## Locating the biaxial strain in the (001) plane at which KNbO3 (cubic perovskite) attains a required density

This section describes a search for the biaxial strain in the (001) plane at which the calculated density of KNbO3 (cubic perovskite) equals 4.680 g/cm³ within 0.009 g/cm³. All runs used PBEsol as implemented in GPAW. Runs are available at 0, +0.75, +1.5 and +2.25 % and at no other settings.

Starting at 0 %, we obtain 4.743 g/cm³.
The current value is too high. As stretching a crystal usually lowers its density, the appropriate next setting is +1.5 %, and this yields 4.628 g/cm³.
From the last two runs, a linear estimate puts the target at approximately +0.82 %. At +0.75 %, the closest available setting, the value is 4.685 g/cm³.
This meets the target within the tolerance, and the search is therefore complete.